Among 11 crystals of space group P4/mmm, which one has a density of 10.506 g/cm³ (within 0.300 g/cm³)? We compute candidates singly with PET-OMat-S in UPET 0.3.1. The candidates and their known mean atomic masses:

```
candidate    mean atomic mass (u)
Mg6Zn2CN                     30.3
ScAl2GaN4                    28.1
MnInNiCu                     73.0
SrCoSO2                      42.1
Li3Ag2                       47.3
NiMo                         77.3
Fe13Pt3                      82.0
LiMg14BiO16                  25.4
Na2CaIN                      45.4
Ti2CrAl12Mo                  35.5
Ti4NiRu5                     75.6
```

Earlier results on crystals of space group P4/mmm guide the search. In that group, crystals whose mean atomic mass is higher mostly have a higher density.

1. The first candidate is Na2CaIN, and its density comes out as 3.223 g/cm³.
2. The value lies below the target, so the next candidate has a higher mean atomic mass: Fe13Pt3 at 82.0 u, giving 10.682 g/cm³.

With this the target 10.506 g/cm³ is reached, and this crystal is our answer. The search uses two runs.